**A target formation energy among crystals of space group I-43m**

Problem: which of 11 crystals of space group I-43m has a formation energy of −2.457 eV/atom, within 0.090 eV/atom? The formation energy is calculated with PBE+U in VASP 6.6.1, one candidate at a time.

The following table lists the mean atomic mass of the candidates, which is known beforehand.

| candidate | mean atomic mass (u) |
|---|---|
| Co4B6O13 | 22.11 |
| CrTl3O3 | 101.88 |
| Mn3Al4O6F6 | 25.41 |
| Eu4LuHg24 | 193.00 |
| Eu3Ir4Pb4 | 186.69 |
| Eu3Ir4Ge4 | 137.75 |
| Mg4V6WO16 | 31.21 |
| Cr4Cd3O6F6 | 39.75 |
| Eu3Ir4Sn4 | 154.51 |
| Gd3Pt4Ge4 | 140.24 |
| Eu4LuMg24 | 47.11 |

Earlier results for crystals of space group I-43m show that those with a higher mean atomic mass mostly have a higher formation energy. This guides the choice of the next candidate.

1. CrTl3O3 is calculated first and gives −1.055 eV/atom.
2. Too high. Next is a crystal with a lower mean atomic mass, namely Mn3Al4O6F6 (25.41 u), which gives −2.668 eV/atom.
3. A line through the last two points meets the target at a mean atomic mass of about 35.41 u. Mg4V6WO16, with 31.21 u, lies closest and yields −2.469 eV/atom.

This crystal meets the target −2.457 eV/atom within the tolerance, so it is the one sought. The search ends after three runs.